Target: a maximum atomic spin moment of 2.34 μB, within 0.01 μB, for Fe2CoNi (P4/mmm). Setting varied: strain along [100] under uniaxial stress. Method: LDA in SIESTA. Before these calculations, all structures had been relaxed with PBEsol. Calculations are available only at -2.25, -1.5, -0.75 and 0 %.

The search starts at 0 %, which gives 2.47 μB. The opening run, at an extreme setting, gave too high a value. That leaves settings on a single side. Next is -0.75 %, with a result of 2.44 μB. The last step went the right way but not far enough. The next run, further on at -1.5 %, gives 2.38 μB. By a linear estimate the target lies at about -2.00 %. The run at -2.25 %, the nearest setting, gives 2.35 μB. The value falls within the tolerance, and no further runs are needed.